Among 12 crystals of space group R-3m that contain tellurium, we look for one with a volume per atom of 39.370 Å³, to within 0.600 Å³. Candidates are calculated one after another with PBEsol in VASP.

Each candidate comes with its mean atomic mass, which is already known:

```json
[
  {"candidate": "Pb2TeS", "mean atomic mass (u)": 144},
  {"candidate": "Sn2TeS", "mean atomic mass (u)": 99},
  {"candidate": "Sc2AsTe", "mean atomic mass (u)": 73},
  {"candidate": "Bi4TeSe3", "mean atomic mass (u)": 150},
  {"candidate": "Ge2TeS", "mean atomic mass (u)": 76},
  {"candidate": "ScCuTe2", "mean atomic mass (u)": 91},
  {"candidate": "CsBiTe2", "mean atomic mass (u)": 149},
  {"candidate": "CuSbTe2", "mean atomic mass (u)": 110},
  {"candidate": "Fe2TeO", "mean atomic mass (u)": 64},
  {"candidate": "KLaTe2", "mean atomic mass (u)": 108},
  {"candidate": "Mg3ZnTe4", "mean atomic mass (u)": 81},
  {"candidate": "ZnCrTe2", "mean atomic mass (u)": 93}
]
```

The choice of candidate rests on a trend from earlier results for crystals of space group R-3m that contain tellurium. Those with a higher mean atomic mass mostly show a larger volume per atom.

First comes ScCuTe2, whose volume per atom is 23.178 Å³. This is too low, so the next candidate has a higher mean atomic mass: CsBiTe2, at 149 u. It gives 39.732 Å³. This is the crystal sought. It was found after two runs.